### Using the pressure to reach a given lattice parameter a for MgAgSb (half-Heusler)

At what pressure does the lattice parameter a of MgAgSb (half-Heusler) reach 6.4224 Å, to within 0.0080 Å? We answer this with calculations using PET-OMAD-S in UPET. The set of available settings is limited to 0, 1.5, 3 and 6 GPa.

At 0 GPa, the first calculation gives 6.4695 Å. The value so far is too high. Since pressure usually shortens the lattice parameters, the next setting should be 1.5 GPa, which gives 6.4212 Å. This is within the tolerance, so the search stops here.